**Finding the biaxial strain in the (0001) plane that gives ReSnSe2S2 (P3m1) a chosen density**

The question is which biaxial strain in the (0001) plane brings the density of ReSnSe2S2 (P3m1) to 6.598 g/cm³, within 0.006 g/cm³. Calculations with rev-vdW-DF2 in CP2K 2026.2 answer it. The set of possible settings is limited to 0, +0.5, +1 and +1.5 %.

The first run, at 0 %, gives 6.674 g/cm³. So far the result is too high. Since stretching a crystal usually lowers its density, the next setting is +0.5 %. It gave 6.634 g/cm³. The linear estimate from the last two runs is about +0.95 %. The closest setting on offer is +1 %. The result is 6.595 g/cm³. At +1 %, the result is 6.595 g/cm³. This meets the target of 6.598 g/cm³. The search took three runs.